### Identification of a crystal with a target formation energy among crystals of 5 elements

Calculations with r2SCAN+SOC in the unnamed plane-wave code are used to search 11 crystals of 5 elements for one with a formation energy of -0.5624 eV/atom, within 0.0200 eV/atom. Only one candidate is calculated at a time. Below, each candidate is listed together with its known mean atomic mass.

| candidate | mean atomic mass (u) |
|---|---|
| ZnCu2SiSeS3 (Cm) | 49 |
| Ga3InSb2AsP (Cm) | 84 |
| ZnAu2SiSe2S2 (C2) | 89 |
| ZnAg2SiSe2S2 (C2) | 66 |
| Sr4Sn2BiSbP4 (I4mm) | 87 |
| Li2ZnSiSe2S2 (C2) | 41 |
| Nb2V2Si4As3P (I4mm) | 55 |
| MgZnSi2Sb2As2 (C2) | 67 |
| Ti2V2Si4As3P (I4mm) | 47 |
| Ta2V2Si4As3P (I4mm) | 69 |
| Zn3In3As2PTe3 (Cm) | 92 |

Earlier results for crystals of 5 elements show a tendency for a higher mean atomic mass to go with a higher formation energy, and this tendency guides the search.

For Zn3In3As2PTe3, taken first, the formation energy comes out as -0.4638 eV/atom. Since the result exceeds the target, the next candidate should have a lower mean atomic mass. Ga3InSb2AsP is chosen (84 u), and -0.2990 eV/atom is obtained. The rule of thumb is not followed by Ga3InSb2AsP, whose result lies further from the target. Factors other than the mean atomic mass must therefore play a part, and the search is continued. A value above the target calls for a crystal with a lower mean atomic mass. The choice falls on ZnAg2SiSe2S2 (66 u), which yields -0.5152 eV/atom. A value above the target calls for a crystal with a lower mean atomic mass. The choice falls on Nb2V2Si4As3P (55 u), which yields -0.5505 eV/atom. Since the target of -0.5624 eV/atom is met within the tolerance, this crystal is taken as the answer.